**Progress on screening crystals that contain hafnium by mean nearest-neighbour distance**

We have 13 crystals that contain hafnium and want one whose mean nearest-neighbour distance is 2.1026 Å, give or take 0.0300 Å. The mean nearest-neighbour distance is calculated with PBE in GPAW, one candidate at a time. Here is the mean atomic mass of each candidate, which we already know:

| candidate | structure | mean atomic mass (u) |
|---|---|---|
| Sr3HfTi2O9 | P4/mmm | 45.4 |
| ZrHfS4 | P2_1/m | 66.3 |
| ZrHfCN | P3m1 | 73.9 |
| HfVC | Pnma | 80.5 |
| ZrHfW2P4 | Pmm2 | 95.2 |
| Rb2HfCdSe4 | P-6m2 | 97.2 |
| Zr5Hf3Si8 | Pm | 76.0 |
| MgHf2ZnO6 | R3 | 54.3 |
| Hf4SiGeSn2O16 | Pmmm | 54.5 |
| HfTiPb2O6 | P4/mmm | 73.7 |
| HfMo2 | cubic Laves | 123.5 |
| Hf4H7O | P-43m | 61.4 |
| CaHfRu2O6 | R32 | 51.7 |

Among crystals that contain hafnium, a higher mean atomic mass has mostly gone with a larger mean nearest-neighbour distance in earlier results, so that is our guide here. We began with MgHf2ZnO6, whose mean nearest-neighbour distance comes out at 2.0424 Å. The value is too low, so we went for Hf4H7O, which has a higher mean atomic mass of 61.4 u. It gives 2.0739 Å. With that, we have found the crystal we wanted, and no further candidates need checking.